## Locating a crystal with a chosen band gap among crystals that contain indium

The question here is which of 10 crystals that contain indium has a band gap of 1.4 eV to within 0.1 eV. We calculate the band gap candidate by candidate with HSE06, using PySCF. The geometries used throughout were relaxed beforehand with PBE+D3(BJ), a different method from the one used for the properties. The mean atomic mass is already known for every candidate and is listed below.

\begin{tabular}{lrr}
\hline
candidate & structure & mean atomic mass (u) \\
\hline
In2SbI & P6\_3mc & 119.58 \\
Ga3InSe4 & P3m1 & 79.98 \\
In4Te2SeS & P3m1 & 103.19 \\
In2TeS & P3m1 & 97.32 \\
InAgCl4 & C2/m & 60.75 \\
Ga3InTe4 & P3m1 & 104.30 \\
In2SeS & P3m1 & 85.17 \\
In2TeSe & R3m & 109.05 \\
InSe & C2/m & 96.90 \\
InS & C2/m & 73.44 \\
\hline
\end{tabular}

Earlier work on crystals that contain indium shows that their mean atomic mass and band gap mostly move in opposite directions: a higher mean atomic mass tends to mean a smaller band gap. This informs our choice. The search starts with In4Te2SeS, which gives 0.5 eV. The value lies below the target, so we move to Ga3InSe4, whose lower mean atomic mass of 79.98 u should help. It gives 1.2 eV. A linear estimate from the two latest results points to a mean atomic mass around 73.35 u, and InS (73.44 u) is the nearest candidate still left. It gives 1.4 eV. That result lies within the tolerance, which makes this crystal the one sought. The search took three runs in total.